**Dependence of the uniaxial stress of TiVSi3Ge (C2) on strain along [001] under uniaxial stress**

For TiVSi3Ge (C2), the strain along [001] under uniaxial stress is sought at which the uniaxial stress equals 2.740 GPa, with a tolerance of 0.500 GPa. The values are obtained from calculations with PBE in Quantum ESPRESSO 7.5. Only the settings -1.6, -0.8, +0.8 and +1.6 % are accessible to calculation.

A first calculation is carried out at -0.8 % and returns -2.650 GPa. The result so far is too low. The relation that more stretching needs more tensile stress determines the side on which the search continues, and the calculation at +0.8 % yields 2.505 GPa. The result is therefore close enough to the target of 2.740 GPa, and the search ends after two runs.